## Screening crystals that contain tantalum by longitudinal speed of sound

Among 11 crystals that contain tantalum, we want one whose longitudinal speed of sound is 7.19 km/s, within 0.10 km/s. The longitudinal speed of sound is calculated for each candidate in turn, with HSE06 in the unnamed code.

We already have the mean atomic mass for all candidates, as shown in the table.

```
candidate           mean atomic mass (u)
TaVB4 (Pmma)                       45.86
TaV2 (cubic Laves)                 94.28
Ba2TaGaO6 (Fm-3m)                  62.13
TaMo3N4 (P-3m1)                    65.60
Ta2NbSiC4 (P3m1)                   66.37
Ta6CN2 (P-31m)                    125.08
Ta3MoC4 (Pmmm)                     85.86
TaMoN2 (Pmma)                      76.23
LuTaN2 (P6_3/mmc)                  95.98
TaMo7 (P4/mmm)                    106.57
Ti2TaSi2 (P4/mbm)                  66.57
```

Among crystals that contain tantalum, those with a higher mean atomic mass mostly have a lower longitudinal speed of sound, judging by earlier results. That shapes which candidate we try.

Starting with TaMo3N4, we get a longitudinal speed of sound of 8.11 km/s.

Too high. Next is Ta3MoC4, whose mean atomic mass is higher at 85.86 u, and it gives 7.13 km/s.

That matches the target of 7.19 km/s, and the search ends with this crystal.